Calculations with GFN1-xTB in tblite serve to find the pressure at which the lattice parameter a of Ga2InAsP2 (P3m1) equals 4.00 Å within 0.01 Å. Runs could be performed at 0, 2, 4 and 6 GPa and at no other settings.

At 0 GPa, the first run yields 4.05 Å.

The result is too high, and because pressure usually shortens the lattice parameters, the search moves to 4 GPa, where the value is 3.97 Å.

Drawn through the last two runs, a straight line meets the target at about 2.5 GPa. The next run is at 2 GPa, the nearest setting, and gives 4.00 Å.

With this value inside the tolerance, no further runs are needed.

The runs described above are listed below in the order in which they were made.

| pressure (GPa) | a (Å) |
|---|---|
| 0 | 4.05 |
| 4 | 3.97 |
| 2 | 4.00 |